## Setting biaxial strain in the (0001) plane to obtain a target mean nearest-neighbour distance for Ba2TiVS6 (P-3m1)

The aim was to find the biaxial strain in the (0001) plane at which the mean nearest-neighbour distance of Ba2TiVS6 (P-3m1) reached 2.5910 Å, within 0.0005 Å. Calculations with PET-OMat-S in UPET were used to answer this. Only the settings 0, +0.75, +1.5 and +2.25 % were available for the runs.

A first calculation was made at +0.75 %. The result was 2.5954 Å. Because stretching a crystal usually moves its atoms apart, a result that was too high indicated which side to search next. The workflow ran 0 % and obtained 2.5910 Å. The result lay close enough to the target of 2.5910 Å, so the search stopped here.